### Tuning the effective hole mass of LaYSc2O6 (Cm) by biaxial strain in the (001) plane

Target: effective hole mass of LaYSc2O6 (Cm) equal to 1.692 mₑ, within 0.010 mₑ. The biaxial strain in the (001) plane needed is found from vdW-DF-cx calculations in SIESTA. The crystal structures had been relaxed beforehand with LDA. No settings other than -1, 0, +1 and +2 % can be run.

The search begins at -1 %, which gives 1.868 mₑ. Since the first run, at the outermost setting, came out too high, the search is confined to the settings on one side of it. The next run, at 0 %, gave 1.786 mₑ. By a straight line through the two latest results, the target lies at about +1.1 %. The run at +1 %, nearest to it, gives 1.691 mₑ. This falls within the tolerance, so no further settings were tried.